The question was which of 10 crystals that contain fluorine had an effective hole mass of 0.5 mₑ, within 0.1 mₑ. We calculated the effective hole mass one candidate at a time, with LDA in GPAW. Before these calculations, the structures were relaxed with PBEsol. Earlier work had computed the band gap for all candidates. The values follow.

```
candidate,band gap (eV)
Sr2MgZnF8 (P4/mmm),4.2
BaCdAsF (P4/nmm),0.8
SrMgF4 (P4/mmm),5.5
BaCuSF (P4/nmm),1.5
CdF2 (P3_121),2.0
CaHF (half-Heusler),4.4
BaCuTeF (P4/nmm),0.9
SrHF (half-Heusler),4.2
PbF2 (Pnma),4.1
Be3CdF8 (C2/m),5.1
```

We relied on a trend seen in crystals that contain fluorine. Where the band gap was larger, the effective hole mass was mostly larger too. The next candidate was picked on that basis.

A first calculation on BaCdAsF gave an effective hole mass of 0.3 mₑ.

The value fell short, so we moved to a larger band gap. BaCuSF, at 1.5 eV, gave 0.9 mₑ.

We drew a straight line through the last two results. It reached the target at a band gap of about 1.0 eV. The closest remaining candidate was BaCuTeF (0.9 eV). It gave 0.5 mₑ.

The crystal matched the target. We stopped here.